Using PBE in GPAW 26.7.0, we search for the thickness of a film with (010) faces at which the density of states near the Fermi level of TaNbAl6 (C2/m) lies within 0.020 states/eV per atom of 0.893 states/eV per atom. Runs are available only at 3.9, 5.8, 7.7 and 9.6 Å, and no intermediate settings may be used.

Our first run is made at 7.7 Å, and it gives 0.579 states/eV per atom.

This is too low, and a single run does not tell us which way to go, so we make a second run at 3.9 Å. It gives 0.905 states/eV per atom. That is close enough to 0.893 states/eV per atom to meet the tolerance, and the search is therefore finished.